We determine the share of Sn replaced by Hf at which the density of SnO2 (rutile) reaches 7.5 g/cm³, within 0.1 g/cm³, using PBEsol calculations in VASP 6.6.1. Calculations are available only at 0, 25, 50, 75 and 100 %.

At 100 %, the first calculation yields 9.4 g/cm³. Because the first run, at the end of the range, produced a value above the target, the search continued on the only side left. The run at 75 % gave 8.8 g/cm³. From the last two runs, a linear estimate puts the target at about 21 %. The closest available setting is 25 %, which gives 7.5 g/cm³. This result lies within the tolerance, which ends the search after three runs.